# Finding the strain along [010] under uniaxial stress that gives GeSn3O8 (P2) the wanted volume per atom

To find out at which strain along [010] under uniaxial stress the volume per atom of GeSn3O8 (P2) equals 11.68 Å³ within 0.01 Å³, a series of MACE-MPA-0 runs was made in MACE. Runs exist for -1, 0, +1 and +2 % and for no other settings.

At +1 %, the first result is 11.63 Å³. So far the result is too low. We know that stretching a crystal usually gives it more volume, so the search moves to +2 %. That run gives 11.68 Å³. That result is within the tolerance, which ends the search.